Finding the share of As replaced by P that gives ZnSnAs2 (I-42d) the wanted density

Task: find the share of As replaced by P at which the density of ZnSnAs2 (I-42d) reaches 5.5 g/cm³, within 0.1 g/cm³. We answer this with r2SCAN calculations in the unnamed code. Only the settings 0, 25, 50, 75 and 100 % can be used for the runs.

The search starts at 75 %, with a result of 4.8 g/cm³.

The value is too low. We do not yet know the direction. A second run at 50 % gives 5.0 g/cm³.

That was the right direction, but we are not there yet. Next we run at 25 %. It gives 5.3 g/cm³.

A straight line through the last two points crosses the target near 8 %. The closest setting we can run is 0 %. It gives 5.5 g/cm³.

This lies within the tolerance. The search took four runs.